### Finding the pressure at which CaMn2Sb2 (P-3m1) reaches a target band gap

Target: a band gap of 0.196 eV for CaMn2Sb2 (P-3m1), within 0.010 eV. Setting to vary: pressure. Each value is calculated with r2SCAN in the unnamed code. Runs are possible only at 0, 2, 4 and 6 GPa.

At 0 GPa, the first run gives 0.433 eV.

The first run used the setting at one end of the range, and its value came out too high. Only settings on one side remain, so 2 GPa is next. It gives 0.343 eV.

The linear estimate from the last two runs is about 5.3 GPa. We take 6 GPa, the closest available setting. The result is 0.192 eV.

So 6 GPa is the answer. It gives 0.192 eV, which meets the target of 0.196 eV.

The table lists all runs described above, in the order they were made.

```
pressure (GPa)  band gap (eV)
0                       0.433
2                       0.343
6                       0.192
```